Goal: a substitution energy of 0.928 eV, within 0.080 eV, among 9 point defects in crystals that contain gallium. Candidates are run singly with PBE in CP2K 2026.2. For each candidate, the change in volume per atom is available from earlier calculations. The values are as follows.

| candidate | crystal structure | defect | change in volume (%) |
|---|---|---|---|
| Ga3Sb2As | P3m1 | Sn-doped, cell of 24 atoms | 2.886 |
| Al5GaAs6 | Pmm2 | P-doped, cell of 24 atoms | -1.020 |
| Al5GaAs3P3 | Cm | Sb-doped, cell of 24 atoms | 2.021 |
| GaInAs2 | P-4m2 | Mg-doped, cell of 32 atoms | -0.532 |
| GaInBi2O6 | R3 | Cd-doped, cell of 30 atoms | -2.058 |
| ScAlGa2N4 | P-42m | Pb-doped, cell of 32 atoms | 3.626 |
| GaInSb2 | P-4m2 | Ru-doped, cell of 32 atoms | -0.624 |
| Al3GaSbAs2P | Pm | Cd-doped, cell of 32 atoms | 0.834 |
| Ga3AsP2 | P3m1 | S-doped, cell of 24 atoms | 1.638 |

Earlier results for point defects in crystals that contain gallium show that those with a larger change in volume per atom mostly have a higher substitution energy. This guides the choice of the next candidate.

The first candidate is P-doped Al5GaAs6, with a substitution energy of -0.247 eV. To raise the value, Cd-doped Al3GaSbAs2P (change in volume per atom 0.834 %, so larger) is tried: 0.887 eV. That meets the target within the tolerance. This crystal is the one sought, and the search ends here.